# Volume per atom of Si2GeO6 (C222) as a function of biaxial strain in the (001) plane

This section finds the biaxial strain in the (001) plane giving Si2GeO6 (C222) a volume per atom of 14.91 Å³, within 0.03 Å³, using rigid-ion Morse calculations in LAMMPS 22 Jul 2025. No runs are provided outside the set -3, -1.5, 0, +1.5 and +3 %.

Run 1: -1.5 %, result 14.71 Å³. Value so far: too low. Physically, stretching a crystal usually gives it more volume. The search therefore moves to +1.5 %, with the result 15.05 Å³. From the last two points, a straight line predicts the target at about +0.3 %. Running at 0 %, the nearest available value, gives 14.89 Å³. This value meets the target within the tolerance, and the search is finished after three runs.